**Selecting one of the films with (11-20) faces by its work function**

Which of 14 films with (11-20) faces has a work function of 4.104 eV, within 0.030 eV? To answer this, I calculated the work function of one candidate after another with WC in SIESTA. From earlier calculations, I have the following values of mean nearest-neighbour distance for the candidates.

| candidate | crystal structure | film | mean nearest-neighbour distance (Å) |
|---|---|---|---|
| NiAuPdSn(11-20) | P3m1 | 4.0 Å | 2.512 |
| MgZn2N2(11-20) | P-3m1 | 5.0 Å | 2.055 |
| Si3C(11-20) | R3m | 9.9 Å | 2.016 |
| BaAgAs(11-20) | P6_3/mmc | 6.8 Å | 2.813 |
| GaInBi2(11-20) | R-3m | 6.4 Å | 2.912 |
| MgGeSb2(11-20) | P3m1 | 6.6 Å | 2.681 |
| CuBi(11-20) | NiAs type | 8.8 Å | 2.637 |
| Si2GeC(11-20) | P3m1 | 3.4 Å | 1.940 |
| Al2NiAg(11-20) | R-3m | 5.6 Å | 2.487 |
| MnBi(11-20) | NiAs type | 4.2 Å | 2.755 |
| Sn2SbCl(11-20) | R-3m | 6.7 Å | 2.948 |
| LuScBiSb(11-20) | R3m | 8.6 Å | 2.907 |
| ZnSnTeC(11-20) | R3m | 5.7 Å | 2.112 |
| NiRu(11-20) | R-3m | 3.9 Å | 2.406 |

Earlier results for films with (11-20) faces show that those with a larger mean nearest-neighbour distance mostly have a smaller work function. I used this to guide the choice of the next candidate.

Starting with MgZn2N2(11-20), I obtain 4.512 eV.

The value is above the target. Moving to a larger mean nearest-neighbour distance, I calculated Al2NiAg(11-20), whose mean nearest-neighbour distance is 2.487 Å, and found 4.100 eV.

With this result, the crystal meets the target value 4.104 eV, and no further candidates were needed.